The question here is which pressure gives PbSe (CsCl type) a density of 9.60 g/cm³, within 0.04 g/cm³. It is answered by a series of SCAN calculations in VASP 6.6.1. Calculations are available only at the settings 0, 2, 4 and 6 GPa.

At 0 GPa, the first calculation yields 9.05 g/cm³. At this stage the value was too low. It is known that pressure raises the density. The search therefore turned to 4 GPa, and the result was 9.63 g/cm³. That result is within the tolerance, and the search is complete after two runs.